The goal is to find the strain along [001] under uniaxial stress that brings the density of TiN (rock salt) to 5.358 g/cm³, with a tolerance of 0.004 g/cm³. Each run is a PET-MAD-S 1.6 calculation in UPET 0.3.1. In this exercise, calculations are limited to -0.8, 0, +0.8 and +1.6 %.

The first run, at 0 %, gives 5.384 g/cm³. So far the value is too high. Since stretching a crystal usually lowers its density, the next run uses +1.6 %, which gives 5.327 g/cm³. A linear estimate based on the last two runs points to about +0.73 %. We take the nearest available setting, +0.8 %, which gives 5.356 g/cm³. The result is within the tolerance, and the search is finished after three runs.

To keep track, every run mentioned above is listed here in the order in which it was made.

```
strain (%)	density (g/cm³)
0	5.384
1.6	5.327
0.8	5.356
```